# Screening of crystals that contain lithium by minimum direct gap

The task is to find which of 12 crystals that contain lithium has a minimum direct gap of 5.40 eV, within 0.20 eV. The minimum direct gap is calculated for one candidate at a time with r2SCAN in the unnamed code.

Earlier calculations provide the formation energy for every candidate, as given in the following table.

```
candidate	structure	formation energy (eV/atom)
LiTaO3	R-3	-2.893
Li2GeSe3	Cm	-0.782
CaLiF3	cubic perovskite	-3.658
LiAgO	I4/mmm	-1.123
LiH	rock salt	-0.469
Li2AlGaO4	C2/m	-2.565
LiAlO2	P4_12_12	-2.959
LiGeBO4	I-4	-2.259
LiHf2BiO6	P4/mmm	-2.688
Li2Al2SeS3	C2	-1.434
LiAl3As2Se2	P-4m2	-0.935
Li6BrClO2	P4/mmm	-1.938
```

Earlier results for crystals that contain lithium show that those with a higher formation energy mostly have a smaller minimum direct gap. This trend guides the choice of candidates here. The search began with Li2AlGaO4. Its minimum direct gap came out as 5.99 eV. As the value is too high, the search moved to a higher formation energy, choosing LiGeBO4 (−2.259 eV/atom). The calculation gave 5.85 eV. The straight line through the two latest results met the target at a formation energy of about −1.275 eV/atom, and LiAgO, at −1.123 eV/atom, was the nearest candidate left. It gave 2.06 eV. A linear estimate from the last two results placed the target at a formation energy of about −2.124 eV/atom. The nearest candidate left was Li6BrClO2 (−1.938 eV/atom), which gave 5.38 eV. The result matches the target of 5.40 eV, so this is the crystal that was looked for. The search took four runs.